The target is a volume per atom of 25.501 Å³ for Cd4Hg4SeS7 (Pm), within 0.020 Å³. The setting to vary is the biaxial strain in the (001) plane. Each run uses Stillinger-Weber in LAMMPS 22 Jul 2025. Only the following settings can be computed: -0.5, 0, +0.5 and +1 %.

The search begins at +1 %. This gives 25.647 Å³. The value so far is too high. We know that stretching a crystal usually gives it more volume. The next setting is therefore 0 %. It gives 25.337 Å³. A straight line through the last two runs reaches the target at about +0.53 %. The nearest available setting is +0.5 %. It gives 25.491 Å³. This is close enough. The search is complete after three runs.